Our aim was to find a candidate among 13 crystals of space group P4/mmm with a mean nearest-neighbour distance within 0.030 Å of 2.094 Å. The calculations were done one crystal at a time in Quantum ESPRESSO 7.5 with LDA.

To guide the search, the table shows the known mean atomic mass of each candidate.

```
candidate   mean atomic mass (u)
SrCaAsBr                    70.6
Ba2HfTiO6                   59.7
MnZn2Ni                     61.1
Zr3HfO8                     48.3
Sc2CuRu                     63.6
Al2Pt                       83.0
La2ScFeSe6                  85.2
BaZrSeO2                    67.9
La2MnAlO6                   45.6
Mg3ZnO4                     25.3
Sr2VMoO6                    41.8
CoPd6Si                     90.7
MnAl2Ni                     41.9
```

To pick candidates, we used a trend from earlier results for crystals of space group P4/mmm. There, a higher mean atomic mass mostly comes with a larger mean nearest-neighbour distance.

1. We started with MnAl2Ni, which gives 2.469 Å.
2. The value is above the target, so we picked Mg3ZnO4, which has a lower mean atomic mass (25.3 u). Its result is 2.078 Å.

That is close enough, so this is the one.